**Pressure needed to reach a target volume per atom in CoSn (P6/mmm)**

At which pressure does the volume per atom of CoSn (P6/mmm) reach 16.0 Å³, within 0.1 Å³? This is answered here by calculations with PBEsol in SIESTA. The runs were limited to 0, 5, 10 and 20 GPa, and any answer has to be chosen from among these settings.

We begin at 0 GPa, where the calculation gives 16.5 Å³. The value so far is too high. Since pressure lowers the volume per atom, the next setting to try is 10 GPa, which gives 15.5 Å³. The last two results, joined by a straight line, reach the target at about 5.0 GPa. Taking the nearest available setting, 5 GPa, gives 16.0 Å³. Since this lies within the tolerance, the search is finished.